# Setting share of Ge replaced by Sn to reach a given lattice parameter b in Ga2Co3Ge2 (Immm)

Task: find the share of Ge replaced by Sn at which the lattice parameter b of Ga2Co3Ge2 (Immm) reaches 11.70 Å, within 0.02 Å. Calculations with PET-OMat-S in UPET. Runs are available only at 0, 25, 50, 75 and 100 %.

At 0 %: 11.52 Å. Result of the first run is below the target. That run already sat at the limit of the range, so the search can only move one way. 25 % gives 11.62 Å. From a linear fit to the last two runs, target near 45 %. Closest setting 50 % gives 11.71 Å. This is within the tolerance around the target of 11.70 Å, so the search ends here after three runs.